**Which thickness of a film with (001) faces gives NaBr (rock salt) the wanted mean nearest-neighbour distance**

Question: at which thickness of a film with (001) faces does the mean nearest-neighbour distance of NaBr (rock salt) reach 2.911 Å, within 0.001 Å? Answered by calculations with PBEsol in GPAW. The calculations can be done at 5.9, 8.9, 11.8 and 14.8 Å and at no other settings.

At 14.8 Å the first run gives 2.937 Å. The starting setting was the end of the available range, and its value was too high. The search can move in one direction only. Next: 11.8 Å, giving 2.934 Å. Not yet far enough. Continuing in the same direction to 8.9 Å gives 2.930 Å. Still short of the target. Next run further on, at 5.9 Å: 2.911 Å. That meets the target 2.911 Å within tolerance. Search stopped after four runs.